## Which of the crystals of space group P3m1 that contain tellurium reaches the wanted volume per atom

Calculations with HSE06 in the unnamed code are used to find which of 9 crystals of space group P3m1 that contain tellurium has a volume per atom of 26.7 Å³. Candidates are taken one by one, and a deviation of up to 0.5 Å³ is accepted. The known mean atomic masses of the candidates are listed below.

<table>
<tr><th>candidate</th><th>mean atomic mass (u)</th></tr>
<tr><td>HgZnTe2</td><td>130.29</td></tr>
<tr><td>MgHgTe2</td><td>120.02</td></tr>
<tr><td>LiAlTe2</td><td>72.28</td></tr>
<tr><td>AlAgTe2</td><td>97.51</td></tr>
<tr><td>HgCdTe2</td><td>142.05</td></tr>
<tr><td>PdTeSe</td><td>104.33</td></tr>
<tr><td>NiTeSe</td><td>88.42</td></tr>
<tr><td>PtTeSe</td><td>133.88</td></tr>
<tr><td>Mg2CdHgTe4</td><td>109.00</td></tr>
</table>

For crystals of space group P3m1 that contain tellurium, earlier results show that the volume per atom is mostly larger where the mean atomic mass is higher. This helps in choosing which candidate to try.

The search starts with Mg2CdHgTe4, which gives 34.6 Å³.

That is too high, so the next candidate has a lower mean atomic mass: LiAlTe2, with 72.28 u. It gives 26.2 Å³.

That matches the target of 26.7 Å³, so this is the crystal sought. The search stops here.